**Target lattice parameter b for In2PN (Pmc2_1): search over the share of In replaced by Al**

It is to be determined at which share of In replaced by Al a lattice parameter b of 6.067 Å ± 0.030 Å is obtained for In2PN (Pmc2_1). PET-OMat-S calculations are run in UPET for this. Only the settings 0, 25, 62.5, 87.5 and 100 % can be used for the runs.

A first run at 0 % gives 6.745 Å. Too high a value was returned by the first run, made at an extreme setting. This left settings on a single side, of which 25 % was taken next. It gave 6.561 Å. The linear estimate from the last two runs is about 92 %. At 87.5 %, the closest setting available, 6.147 Å is obtained. About 100 % is obtained as a linear estimate from the last two runs. 100 % is the nearest setting available, and 6.077 Å is found there. Since the tolerance is satisfied, the search stops at this point, after four runs.